Using VASP and PBEsol, we look for the share of Tc replaced by Ni at which the calculated lattice parameter a of Tc (fcc) equals 3.74 Å, allowing a deviation of 0.02 Å. For this task, the runs have been set up at 0, 25, 75 and 100 % and at no other settings.

The first calculation, at 0 %, yields 3.83 Å. Since the first run already sat at an end of the range and came out too high, the search can only move the other way. 25 % gives 3.74 Å. The result is within the accepted tolerance, so we can stop.